The question here is at which share of As replaced by P the mean nearest-neighbour distance of AlGa3SbAs3 (Pmm2) reaches 2.441 Å, within 0.002 Å. We answer it with GFN1-xTB calculations in tblite 0.8.0. Calculations are possible at 0, 33.3, 66.7 and 100 %, and at no other settings.

We start at 0 % and get 2.483 Å. With the first run at the end of the range already too high, every remaining candidate lies on one side. The workflow picks 33.3 % and obtains 2.458 Å.

From the last two runs, a linear estimate lands at about 56 %. The closest setting we have is 66.7 %. There the value is 2.450 Å. That moved in the right direction, though not far enough. The next run is at 100 %, further on, and gives 2.441 Å. The run at 100 % gives 2.441 Å, which is close enough to 2.441 Å. That completes the search in four runs.